Finding the biaxial strain in the (001) plane at which SiO2 (I-42d) reaches a target volume per atom

Here the task is to tune the biaxial strain in the (001) plane until the volume per atom of SiO2 (I-42d) is 14.90 Å³, within 0.03 Å³. The runs are done with r2SCAN in GPAW. You can only run the calculation at the following settings: 0, +0.75, +1.5 and +2.25 %.

At +1.5 %, the first calculation gives 15.24 Å³. The current value is too high. We know that stretching a crystal usually gives it more volume. That points to 0 % as the next setting, and it gives 14.88 Å³. This lies within the tolerance of the target, so no further runs are needed. By interpolation, the setting for exactly 14.90 Å³ is about +0.083 %.